The question was which of 11 films that contain antimony had a surface energy of 0.74 J/m², within 0.01 J/m². The surface energy was calculated for one candidate at a time with LDA in GPAW. Before the search, the mean nearest-neighbour distance of every candidate was available from earlier work, and these values were tabulated as follows.

```
candidate	crystal structure	film	mean nearest-neighbour distance (Å)
Al2SbAs(11-20)	R3m	10.4 Å	2.48
ScSb(001)	rock salt	11.5 Å	2.83
AlIn2SbAs2(100)	Imm2	6.4 Å	2.56
GaInSb2(11-20)	R3m	6.6 Å	2.66
In2SbAs(11-20)	R3m	8.8 Å	2.64
In3SbAsP(100)	Imm2	6.5 Å	2.60
Li3Sb(111)	Cu3Au type	11.8 Å	2.85
Al2InSb3(11-20)	P3m1	8.8 Å	2.65
AlIn2Sb3(11-20)	P3m1	6.7 Å	2.71
Bi3SbTe5Se(010)	Cm	4.3 Å	2.76
Ga3Sb2As(100)	I-4m2	8.4 Å	2.52
```

For films that contain antimony, a larger mean nearest-neighbour distance had mostly coincided with a lower surface energy in earlier results, so candidates were selected with this in mind.

For the first candidate, Li3Sb(111), the calculation gave a surface energy of 0.49 J/m². To bring the value up, the search moved to a smaller mean nearest-neighbour distance: In3SbAsP(100), with 2.60 Å, gave 0.66 J/m². The last two results, joined by a straight line, pointed to a mean nearest-neighbour distance of about 2.48 Å. The nearest remaining candidate, Al2SbAs(11-20) with 2.48 Å, gave 0.74 J/m². This crystal therefore matched the target of 0.74 J/m², and the search was complete after three runs.